### Finding the biaxial strain in the (001) plane at which Ba2TiSnO6 (P4/mmm) reaches a target density

The question is at which biaxial strain in the (001) plane the density of Ba2TiSnO6 (P4/mmm) reaches 6.389 g/cm³, within 0.020 g/cm³. This can be answered with calculations using PBEsol in VASP 6.6.1. Only the following settings can be run: -1.5, 0, +1.5 and +3 %.

At +1.5 % the result is 6.525 g/cm³.

So far the result is too high, and because stretching a crystal usually lowers its density, the search moves to +3 %. That run gives 6.391 g/cm³.

That counts as a match for the target, and the search is finished after two runs.